# Screening crystals that contain cobalt for a given formation energy

To find which of 11 crystals that contain cobalt has a formation energy of -0.22 eV/atom within 0.02 eV/atom, I calculated the candidates one by one with RPA@r2SCAN in VASP. I took the geometries from a prior relaxation with r2SCAN. Each candidate's mean atomic mass is known in advance, as shown in the table below.

```
candidate     structure  mean atomic mass (u)
TiCo2       cubic Laves                    55
CoPdO2             R-3m                    49
CoNi2W2Si4         P3m1                    73
CoPt2W2Si4         P3m1                   103
Al3Co2            P-3m1                    40
CoPd2W2Si4         P3m1                    84
Al4GaCo5         P4/mmm                    47
TiAl2Co          P4/mmm                    40
CoGe2            rutile                    68
LiCo2Si         Heusler                    38
CoCuAgSn           Pmmm                    87
```

Among crystals that contain cobalt, a higher mean atomic mass has mostly gone with a higher formation energy in earlier results, and I chose candidates accordingly.

1. Starting with Al4GaCo5, I obtain -0.45 eV/atom.
2. The value is below the target. Moving to a higher mean atomic mass, I calculated TiCo2, whose mean atomic mass is 55 u, and found -0.21 eV/atom.

That is within the tolerance of the target, and I stopped the search at this crystal.